We search 15 crystals of space group P6_3/mmc for a mean nearest-neighbour distance of 1.973 Å. The tolerance is 0.040 Å. Candidates are calculated one after the other with PET-OMat-S in UPET.

The known mean atomic masses of the candidates are as follows.

```
candidate  mean atomic mass (u)
Rb3As                      82.8
WMoN2                      77.0
WMo2N3                     69.6
CoAgO2                     49.7
HfTi3                      80.5
TaRuN2                     77.5
Ti2GaFe3                   55.5
Ti2CdC                     55.0
MnZn3                      62.8
Cr3Ge                      57.2
AlW2N                     102.2
AlInO3                     38.0
AlAuS2                     72.0
LaIr3SiGe                 136.0
TiPd3                      91.8
```

In earlier results for crystals of space group P6_3/mmc, a larger mean nearest-neighbour distance mostly comes with a higher mean atomic mass. Candidates are chosen with this in mind.

A first calculation, for Rb3As, gives 3.574 Å. This is too high, so a crystal with a lower mean atomic mass is next: CoAgO2, with 49.7 u. It gives 1.974 Å. This is the crystal sought. In total, two runs were made.